Using VASP at the rev-vdW-DF2 level, we search for the biaxial strain in the (0001) plane that brings the minimum direct gap of BN (P6_3/mmc) to 3.52 eV within 0.01 eV. Within this study, simulations are restricted to -1, -0.5, 0, +0.5 and +1 %.

A first calculation at -0.5 % returns 3.56 eV.

This is too high, and one run does not indicate the direction, so a second run at 0 % follows. It gives 3.52 eV. Since this matches the target of 3.52 eV within the tolerance, no further runs are needed.